## Worked solution: a target defect formation energy among indium vacancies in crystals that contain phosphorus

Problem: which of 11 indium vacancies in crystals that contain phosphorus has a defect formation energy of 2.732 eV, within 0.060 eV? I calculate the defect formation energy with SevenNet-l3i5 in SevenNet 0.13.0, one candidate at a time. I start from the outward shifts of the neighbours found in earlier calculations, listed here for each candidate.

| candidate | crystal structure | defect | mean outward shift of neighbours (Å) |
|---|---|---|---|
| Al3In3Sb4P2 | P3m1 | In vacancy (next to 4 Sb), cell of 35 atoms | -0.398 |
| In3AsP2 | P3m1 | In vacancy (next to 1 As and 3 P), cell of 23 atoms | -0.222 |
| GaIn3As2P2 | P3m1 | In vacancy (next to 4 P), cell of 31 atoms | -0.224 |
| In3As2P | P3m1 | In vacancy (next to 3 As and 1 P), cell of 23 atoms | -0.299 |
| In6SbP5 | Cm | In vacancy (site 2 of 6), cell of 35 atoms | -0.294 |
| In8As7P | I-42m | In vacancy (next to 3 As and 1 P), cell of 31 atoms | -0.290 |
| Ga5In2P7 | Imm2 | In vacancy, cell of 27 atoms | -0.250 |
| AlIn2P3 | P3m1 | In vacancy (site 2 of 2), cell of 23 atoms | -0.243 |
| In5AsP4 | R3m | In vacancy (site 5 of 5), cell of 29 atoms | -0.210 |
| Al2In2AsP3 | R3m | In vacancy (next to 4 P), cell of 31 atoms | -0.257 |
| In4SbP3 | P-43m | In vacancy, cell of 31 atoms | -0.632 |

I choose using a trend from earlier results for indium vacancies in crystals that contain phosphorus: where the outward shift of the neighbours is larger, the defect formation energy is mostly higher as well.

For the In vacancy in In4SbP3, my first candidate, I obtain 1.893 eV. To bring the value up I need a larger outward shift of the neighbours, so I calculate the In vacancy in Al3In3Sb4P2 (-0.398 Å) and find 0.602 eV. Contrary to the rule of thumb, the In vacancy in Al3In3Sb4P2 brings me further from the target. I note that the outward shift of the neighbours is not all that counts and carry on. To bring the value up I need a larger outward shift of the neighbours, so I calculate the In vacancy in In3AsP2 (-0.222 Å) and find 2.514 eV. The result is below the target. Next I try the In vacancy in In5AsP4, whose outward shift of the neighbours is larger (-0.210 Å), and obtain 2.755 eV. This crystal meets the requirement, and the search ends.